## Finding the biaxial strain in the (001) plane at which YZn (CsCl type) reaches a target in-plane stress

The aim is to find the biaxial strain in the (001) plane at which YZn (CsCl type) has an in-plane stress of -1.997 GPa, to within 0.200 GPa. I use PBE in SIESTA. I can run calculations only at the following settings: -2, -1, +1 and +2 %.

My first run is at -1 %. It gives -0.878 GPa. So far the result is too high. Because more stretching needs more tensile stress, the next run used -2 %. It gives -1.907 GPa. This meets the target within the tolerance, which ends the search after two runs.